The aim of this part was to find the strain along [11-20] under uniaxial stress at which the uniaxial stress of CoNiSi4 (R-3m) reached 3.34 GPa, within 0.40 GPa. To answer this, calculations were run with MACE-MPA-0 in MACE. We were able to run the calculations at -2, -1, +1 and +2 % and at no other settings.

A first run was made at −2 %. It gave −3.56 GPa. At this point the value was too low. From physics, more stretching needs more tensile stress. Following this, −1 % was run next and gave −1.81 GPa. A linear estimate based on the last two runs gave about +1.9 %. The run at the nearest available setting, +2 %, gave 3.55 GPa. This result was close enough to the target of 3.34 GPa, and the search was stopped after three runs.